**Searching niobium-doped crystals that contain molybdenum for a crystal with a given change in volume per atom**

The search covers 9 niobium-doped crystals that contain molybdenum and stops at one whose change in volume per atom is 0.35 %, within 0.03 %. Calculations use PET-OMAD-S in UPET, one candidate per run.

The following table lists the distance to the site's neighbours for each candidate, taken from earlier calculations.

```
candidate  crystal structure                                                                 defect  mean distance to neighbours (Å)
TiMoC2                  R-3m                                             Nb-doped, cell of 28 atoms                             2.18
WMoN2                   P3m1                                             Nb-doped, cell of 32 atoms                             2.19
WMoO6                 P4/nmm                                             Nb-doped, cell of 32 atoms                             1.92
TaW2Mo2C5               P3m1                                             Nb-doped, cell of 40 atoms                             2.23
ReMoO6                  P4mm                                             Nb-doped, cell of 32 atoms                             1.96
WMoSi4                    P2                                             Nb-doped, cell of 36 atoms                             2.63
Ta3WMo3                  R3m  Nb-doped, −2.25% biaxial strain in the (0001) plane, cell of 28 atoms                             2.93
TiTaMo4                 Amm2                                             Nb-doped, cell of 36 atoms                             2.92
Li2HfMoO6                 R3                                             Nb-doped, cell of 40 atoms                             1.99
```

The choice of candidate follows a trend from earlier results for niobium-doped crystals that contain molybdenum: where the distance to the site's neighbours is larger, the change in volume per atom is mostly smaller.

The search starts with Nb-doped WMoN2, which gives 0.39 %.

With the value too high, Nb-doped TaW2Mo2C5 follows, with a larger distance to the site's neighbours of 2.23 Å. It yields 0.45 %.

Contrary to the rule of thumb, Nb-doped TaW2Mo2C5 lies further from the target, which shows that distance to the site's neighbours alone does not decide. The search goes on. With the value too high, Nb-doped TiTaMo4 follows, with a larger distance to the site's neighbours of 2.92 Å. It yields 0.36 %.

This crystal meets the target of 0.35 %, found after three runs.